We want to find the biaxial strain in the (100) plane at which NaLiAu2Ge2 (Imm2) has a density of 7.881 g/cm³, allowing 0.009 g/cm³ either way. Each run is a calculation with PET-OMat-S in UPET. Runs are available at 0, +0.8, +1.6 and +2.4 % and at no other settings.

We start at +0.8 % and get 7.949 g/cm³. Our current value is too high. Because stretching a crystal usually lowers its density, the next run uses +2.4 %, and the result is 7.857 g/cm³.

One result at +0.8 % is on one side of the target and one at +2.4 % on the other, so we try +1.6 % in between and get 7.902 g/cm³. None of the available settings gives a result within the tolerance. The target of 7.881 g/cm³ falls between the results for +1.6 % and +2.4 %, which are neighbours. The closest is +1.6 %, with 7.902 g/cm³. Linear interpolation between the two results suggests the target would be met at about +1.97 %.